### Finding a target band gap among crystals that contain antimony

The goal is a band gap of 2.32 eV, within 0.20 eV. The candidates are 15 crystals that contain antimony. We calculate them one after the other with PBE0@PBE, using GPAW. We did not relax the structures with the same method. The relaxation was done before, with PBEsol.

For every candidate, the mean atomic mass is known in advance. Here it is.

```
candidate            mean atomic mass (u)
Al3GaSb2As2 (P-4m2)                 68.00
Al5Sb2As2P (Cm)                     55.92
BaCaSb4O12 (P-31m)                  47.58
Ca6SbPN2 (P4/mmm)                   42.12
SnSb2O6 (P-31m)                     50.91
Ga4SbAs2P3 (Cm)                     64.34
LiSbTe2 (R-3m)                      95.97
AlGa2Sb3 (I-4m2)                    88.62
AlGaSbAs (R3m)                      73.35
LiSbBr2F2 (Pmn2_1)                  54.42
PbSb2O6 (P-31m)                     60.75
NaSbF6 (Fm-3m)                      32.34
Li7SbO6 (R3)                        19.02
GaAlSb2 (R3m)                       85.06
Cs2AgSbF6 (Fm-3m)                   60.94
```

For crystals that contain antimony, earlier results show that a higher mean atomic mass mostly goes with a smaller band gap. We use this to pick the next candidate.

1. We start with LiSbBr2F2. Its band gap comes out as 4.54 eV.
2. Too high. We move to a higher mean atomic mass and choose AlGaSbAs, whose mean atomic mass is 73.35 u. The result is 1.65 eV.
3. A linear estimate from the last two results gives a mean atomic mass of about 68.96 u. Among the crystals left, Al3GaSb2As2 is nearest, at 68.00 u. It gives 2.15 eV.

This value is close enough to 2.32 eV. We have found our crystal.